The biaxial strain in the (0001) plane at which the minimum direct gap of C (P6_3/mmc) reaches 5.275 eV, within 0.030 eV, was determined from r2SCAN calculations performed with GPAW. The search is limited to the values -0.8, 0, +0.8 and +1.6 %, at which calculations can be performed.

At 0 %, a value of 5.226 eV was obtained.

The first result is below the target, so a second point at −0.8 % was calculated to find the direction of change. A value of 5.353 eV was obtained. The search ends without a suitable setting. The target of 5.275 eV lies between the results for the neighbouring settings −0.8 % and 0 %, but neither of them is within the tolerance. The closest result, 5.226 eV, is obtained with 0 %. Linear interpolation between the two results places the target at approximately −0.31 %.